**Crystals that contain nitrogen: identification of a crystal with a target Young's modulus**

Which of 13 crystals that contain nitrogen has a Young's modulus of 458 GPa within 10 GPa? Candidates are calculated one after the other with MACE-MPA-0 in MACE.

Values of formation energy for each candidate, from earlier calculations, are listed below.

```
candidate	formation energy (eV/atom)
Zr3Ta5N8 (Amm2)	-1.3030
HfNb3N4 (Pm-3m)	-1.1486
Cs2Cd3SeN2 (P6/mmm)	0.1317
Hf3Nb2Cr3N8 (Pm)	-1.0591
Ti2Ta4N3 (C2/m)	-1.0756
Ti5CN4 (C2/m)	-1.6300
ZnFe3N (Pm-3m)	-0.1457
Al2PN (Ima2)	-0.8065
Ti2Mo2CN (I-4m2)	-0.5695
ScAlIn2N4 (I-4)	-0.7188
TiAlN2 (P4/mmm)	-1.3378
Ti2Nb2C3N (I4/mmm)	-0.9357
AlWN2 (P3m1)	-0.6903
```

Among crystals that contain nitrogen, a higher formation energy has mostly been found together with a lower Young's modulus in earlier results. This trend is used to select candidates. For Hf3Nb2Cr3N8, the first candidate, the calculated Young's modulus is 239 GPa. Since the value is below the target, Ti5CN4 is chosen next for its lower formation energy of -1.6300 eV/atom. It yields 457 GPa. Result: Ti5CN4, with 457 GPa. The target of 458 GPa is met after two runs.